Search over biaxial strain in the (0001) plane for a target in-plane stress in Cu (hcp)

The target is an in-plane stress of -7.081 GPa for Cu (hcp), within 0.600 GPa. To find the biaxial strain in the (0001) plane that gives it, runs with PET-OMAD-S in UPET 0.3.1 were made. Runs are restricted to -2, -1, +1 and +2 %, and no intermediate settings can be computed.

A first run at +1 % results in 2.823 GPa. It is known that more stretching needs more tensile stress. As the current value is too high, the next setting is -2 %, and it gives -6.670 GPa. That is close enough to -7.081 GPa, so the search stops after two runs.